## Searching crystals of three elements for a given band gap

Question: which of 15 crystals of three elements has a band gap of 0.71 eV, within 0.10 eV? The band gap is calculated with r2SCAN in VASP, one candidate at a time.

Each candidate has a known formation energy from earlier work. The values are these:

```
candidate              formation energy (eV/atom)
Cs4TeSe5 (Cm)                             -1.0103
Bi4S3O3 (P2/m)                            -0.5985
Al3Pd4Si (R3)                             -0.8286
V2SiGe (Pmmm)                             -0.1875
Cs3CuGe4 (Pmmn)                           -0.2635
AlGa4Sb5 (R3m)                            -0.2308
Mg2ZnO3 (P-6m2)                           -2.5194
Zn6AsP3 (R-3m)                            -0.0608
HgPtSi (half-Heusler)                      0.0643
Sr2IBr3 (P-6m2)                           -2.2220
Sc2Sn2Se5 (Cm)                            -1.1979
Sn2PbTe3 (P-3m1)                          -0.3439
TiSi3O8 (C2/m)                            -2.9653
BaNa6P (R-3m)                             -0.1090
ScWO4 (Cmmm)                              -2.8610
```

Earlier data on crystals of three elements help here. Those with a higher formation energy tend to have a smaller band gap. So the formation energy points to the next candidate.

First candidate: TiSi3O8, giving 2.21 eV.

The result is above the target. So the next pick is Sc2Sn2Se5, with a higher formation energy of -1.1979 eV/atom. It gives 0.73 eV.

The tolerance is met, so this is the crystal we wanted.